Selection from crystals of two elements by maximum zone-centre phonon frequency without LO shift

The search covers 14 crystals of two elements, with the aim of finding a maximum zone-centre phonon frequency without LO shift of 270.32 cm⁻¹ (tolerance 10.00 cm⁻¹). Candidates were calculated one after another with r2SCAN+rVV10 in VASP 6.6.1.

For each candidate, the volume per atom is available from earlier calculations and is given in the following table.

```
candidate         volume per atom (Å³)
GeO (P4/nmm)                     13.59
ScP (rock salt)                  18.70
InN (rock salt)                  12.53
SnTe (Pnma)                      32.37
NiCl2 (R-3m)                     19.52
SnS (P4/nmm)                     25.32
PdCl2 (C2/m)                     22.81
ScN (rock salt)                  11.39
FePd (CsCl type)                 13.91
GeC (P6_3/mmc)                   16.22
CuI (P4/nmm)                     26.18
MgI2 (CdI2 type)                 34.34
P2Se3 (R-3m)                     20.94
MnI2 (CdI2 type)                 33.75
```

Among crystals of two elements, a larger volume per atom has mostly gone with a lower maximum zone-centre phonon frequency without LO shift in earlier results, and the selection was made accordingly. Starting with ScP, the maximum zone-centre phonon frequency without LO shift comes out as 312.20 cm⁻¹. The value lies above the target. NiCl2, whose volume per atom is larger at 19.52 Å³, was calculated next and gives 276.70 cm⁻¹. The result matches the target of 270.32 cm⁻¹ within the tolerance, so this is the crystal sought.